A strain normal to the plane of 0.8 %, within 0.2 %, was sought for ZnSe (zinc blende) by varying the biaxial strain in the (001) plane. All runs were performed with AM05 in SIESTA. The settings available for the runs are limited to -1.5, -0.75, +0.75 and +1.5 %.

At +1.5 %, the first calculation yielded -1.8 %. Because a crystal that is stretched in a plane usually gets thinner across it, a value that is too low indicates on which side the next setting should lie. Accordingly, +0.75 % was tried, with a result of -0.9 %. A straight line through the last two runs reaches the target at about -0.67 %. The nearest available setting, -0.75 %, gave 0.9 %. This lies within the tolerance, and the search was ended after three runs.